## Screening films with (100) faces by ionisation energy

Calculations with PBEsol in GPAW 26.7.0 are run on 13 films with (100) faces, one after the other, until one has an ionisation energy of 4.568 eV within 0.090 eV. For each candidate, the mean nearest-neighbour distance from earlier calculations is shown in the table.

| candidate | crystal structure | film | mean nearest-neighbour distance (Å) |
|---|---|---|---|
| Al3BiAs2(100) | I-4m2 | 10.4 Å | 2.50 |
| LiGaSeS(100) | Pmn2_1 | 3.9 Å | 2.35 |
| ZrSiGe2O8(100) | Cmmm | 9.3 Å | 1.84 |
| AlIn2Cu3O6(100) | – | 14 Å, O at the surface | 1.88 |
| VBS4(100) | I-4 | 10.1 Å | 1.94 |
| BaZnAsF(100) | P4/nmm | 4.2 Å | 2.49 |
| Rb3Tl2AuS3(100) | – | 10 Å, Tl at the surface | 2.84 |
| Zn2HgSeS2(100) | Imm2 | 7.9 Å | 2.34 |
| AlIn2As3(100) | Imm2 | 4.2 Å | 2.48 |
| KLiZnS2(100) | I-4m2 | 3.9 Å | 2.41 |
| SiGeO4(100) | Pmn2_1 | 8.3 Å | 1.76 |
| Ga2AsCl(100) | Pmn2_1 | 4.0 Å | 2.42 |
| TaPO5(100) | P4/nmm | 9.7 Å | 1.63 |

Earlier results for films with (100) faces show that those with a larger mean nearest-neighbour distance mostly have a lower ionisation energy. This guides the choice.

We start with ZrSiGe2O8(100), which gives 6.927 eV. The result exceeds the target. We move to Al3BiAs2(100), with a larger mean nearest-neighbour distance of 2.50 Å, and get 4.598 eV. This crystal is the one that was looked for.